Which of 9 crystals of space group Imm2 has a lattice thermal conductivity at 300 K of 8.7 W/(m K), within 1.0 W/(m K)? The lattice thermal conductivity at 300 K is calculated for one candidate at a time with PBEsol in the unnamed code.

For each candidate, the Debye temperature has already been calculated. These values are as follows.

| candidate | elastic Debye temperature (K) |
|---|---|
| GaIn4As2P3 | 285 |
| Ga2InN3 | 512 |
| AlGa2Sb2As | 287 |
| BeHg2S3 | 234 |
| Al5As4P | 404 |
| In5As4P | 247 |
| Ga2InSb3 | 230 |
| CuSi2P3 | 523 |
| AgSi2P3 | 414 |

For crystals of space group Imm2, previous results indicate that the lattice thermal conductivity at 300 K is mostly higher where the Debye temperature is higher. The choice of candidates is guided accordingly.

The first candidate is Al5As4P, with a lattice thermal conductivity at 300 K of 40.4 W/(m K).

The value lies above the target. Moving to a lower Debye temperature, the next choice is BeHg2S3 (Debye temperature: 234 K), with the result 2.0 W/(m K).

A straight line through the last two results puts the target at a Debye temperature of about 264 K. Of the remaining candidates, In5As4P comes closest (247 K), and it gives 20.6 W/(m K).

Result: no crystal found. Judging by the results so far and the rule that guided the search, the Debye temperature of the sought crystal is expected to lie between 234 K and 247 K. No untried candidate lies in this interval. The closest result was 2.0 W/(m K), for BeHg2S3.